Target: a band gap of 2.9 eV, within 0.1 eV, among 8 crystals of space group Pnma that contain bromine. Calculations are r2SCAN in the unnamed code, one candidate per run.

Earlier calculations give the following mean nearest-neighbour distances for the candidates:

| candidate | mean nearest-neighbour distance (Å) |
|---|---|
| BaBr2 | 3.2910 |
| RbPbBr3 | 3.0884 |
| BiBrO | 2.4590 |
| CsSnBr3 | 3.0181 |
| CsBaBr3 | 3.2998 |
| CsSrBr3 | 3.1522 |
| CsPbBr3 | 3.1162 |
| CsGeBr3 | 2.8940 |

I go by a trend among crystals of space group Pnma that contain bromine: a larger mean nearest-neighbour distance usually comes with a larger band gap.

Candidate 1 is BaBr2. Result: 4.8 eV. To bring the value down I chose CsGeBr3, whose mean nearest-neighbour distance of 2.8940 Å is smaller. Its result is 2.9 eV. Good enough: this crystal meets the target, and it took two runs.